Which of 10 films that contain tellurium has an electron affinity of 3.4 eV, within 0.1 eV? Candidates are calculated one after another with WC, run in SIESTA. The geometries used here come from an earlier relaxation with r2SCAN.

The candidates and their band gap, taken from earlier calculations:

\begin{tabular}{lrrr}
\hline
candidate & crystal structure & film & band gap (eV) \\
\hline
Ge2TeSe(010) & Cm & 6.1 Å & 0.87 \\
Zn5Te4Se(11-20) & R3m & 8.5 Å & 1.95 \\
MgHgTe2(11-20) & R3m & 6.9 Å & 1.56 \\
Cd6TeS5(100) & C2 & 6.3 Å & 1.66 \\
Sc2Ge2Te4Se(010) & Cm & 11.5 Å & 1.09 \\
Ge2Sb2Te5(010) & Cm & 6.0 Å & 0.79 \\
MgZn4Te5(11-20) & R3m & 8.7 Å & 2.13 \\
GeSn4Te4Se(11-20) & R3m & 4.3 Å & 0.95 \\
Sn2Te5(010) & C2/m & 10.7 Å & 0.43 \\
SnPb2Te2Se(11-20) & P-3m1 & 8.9 Å & 0.77 \\
\hline
\end{tabular}

Previous results for films that contain tellurium indicate that a larger band gap mostly comes with a smaller electron affinity. Candidates were chosen with this in mind. For Sc2Ge2Te4Se(010), taken first, the electron affinity is 3.8 eV. Since the last value exceeds the target, a candidate with a larger band gap is chosen. Zn5Te4Se(11-20) (1.95 eV) gives 3.4 eV. This crystal is the one sought, and the search ends.